Tuning the refractive index of In2O3 (R-3c) by share of In replaced by Ga

We search for the share of In replaced by Ga that brings the refractive index of In2O3 (R-3c) to 2.23 ± 0.01, using PBEsol in VASP 6.6.1. The accessible settings are limited to 25, 50, 75 and 100 %.

The first run, at 100 %, gives 2.09. At the end of the range, the first run fell short of the target. That leaves the settings on one side only. With 50 %, the result is 2.19. A straight line through the last two runs reaches the target at about 30 %. The nearest available setting is 25 %, which gives 2.23. This meets the target within the tolerance, which ends the search.